Matching a wanted formation energy among crystals that contain calcium

We have 11 crystals that contain calcium and want one with a formation energy of -3.457 eV/atom, give or take 0.100 eV/atom. Each candidate gets its own mBEEF calculation in VASP 6.6.1.

Below, each candidate appears with its known mean atomic mass.

| candidate | mean atomic mass (u) |
|---|---|
| SrCa2As2 (P-3m1) | 63.52 |
| Ca4ClF7 (Pm) | 27.40 |
| BaCaTa2O6 (P4/mmm) | 63.53 |
| CaSiAsP (I2_12_12_1) | 43.51 |
| CaTiO3 (I4/mcm) | 27.19 |
| Ca2NiPtO6 (P-3m1) | 42.99 |
| Ca2AuN (R3m) | 72.78 |
| Ca2TaFeO6 (P4/mmm) | 41.29 |
| SrCaTi2O6 (I-42m) | 31.94 |
| CaAl2Te4 (P-42m) | 86.35 |
| CaWS4 (I4_1/a) | 58.69 |

The search draws on a trend in earlier results for crystals that contain calcium. Those with a higher mean atomic mass mostly show a higher formation energy.

We begin with Ca2NiPtO6, which gives -1.759 eV/atom.

That is too high, so we pick a crystal with a lower mean atomic mass: CaTiO3, with 27.19 u. It gives -3.430 eV/atom.

With that, the search finds its crystal and ends.